Dependence of the mean nearest-neighbour distance of Au (fcc) on the biaxial strain in the (001) plane

For Au (fcc), the biaxial strain in the (001) plane is varied until the calculated mean nearest-neighbour distance equals 2.821 Å within 0.003 Å. All runs use EAM in LAMMPS. Calculations are available only at the settings -2.25, -1.5, -0.75 and 0 %.

A first calculation at 0 % gives a value of 2.885 Å. It is established that stretching a crystal usually moves its atoms apart. Since the value so far is too high, the search moved to -1.5 %, where the calculation gave 2.842 Å. From the last two runs, a linear estimate puts the target at roughly -2.23 %. At -2.25 %, the nearest setting available, the result is 2.820 Å. This meets the target of 2.821 Å within the tolerance, and the search concludes after three runs.